At what biaxial strain in the (100) plane does the volume per atom of CoNiSiGe (P2_1) come to 11.855 Å³, within 0.008 Å³? Calculations with PBE in VASP 6.6.1 answer this. Values exist only at -1.5, -1, -0.5 and 0 %, with no intermediate settings.

At -0.5 % the result is 11.916 Å³. With the current value too high, the search moves to -1.5 %, because stretching a crystal usually gives it more volume. This setting gives 11.808 Å³.

A linear estimate places the target at about -1.06 %. The run at the nearest setting, -1 %, yields 11.860 Å³. This meets the target within the tolerance and concludes the search.